We have 9 crystals of three elements and want one whose Young's modulus is 103.85 GPa, give or take 9.00 GPa. The Young's modulus is calculated with VASP at the PBEsol level, one crystal at a time.

Here is the volume per atom of each candidate, as found in earlier calculations.

```
candidate          volume per atom (Å³)
LiAlC (P6_3/mmc)                 11.651
LiLuCu2 (Heusler)                16.087
YZrB4 (Pmmm)                     10.903
CdHg5Te6 (P31m)                  34.580
Ti2VGe6 (C222)                   15.036
Ba3GeO (Pm-3m)                   29.821
BaSrH4 (P4/mmm)                  18.360
Mg2AsH (P4/mmm)                  16.084
SrPbS2 (P4/mmm)                  26.151
```

For crystals of three elements, earlier results suggest that the Young's modulus is mostly lower where the volume per atom is larger. This is our guide in choosing the next candidate.

We start with BaSrH4, whose Young's modulus comes out as 52.29 GPa.

Too low. Following the rule of thumb, we move to a smaller volume per atom and try Ti2VGe6 (15.036 Å³), which gives 251.47 GPa.

Using a linear estimate from the last two results, the target should lie at a volume per atom of about 17.500 Å³. The nearest candidate left is LiLuCu2, at 16.087 Å³, which gives 9.12 GPa.

That is too low, so we pick a crystal with a smaller volume per atom: Mg2AsH, whose volume per atom is 16.084 Å³. It gives 100.76 GPa.

That is close enough to the target of 103.85 GPa, so the search ends with this crystal.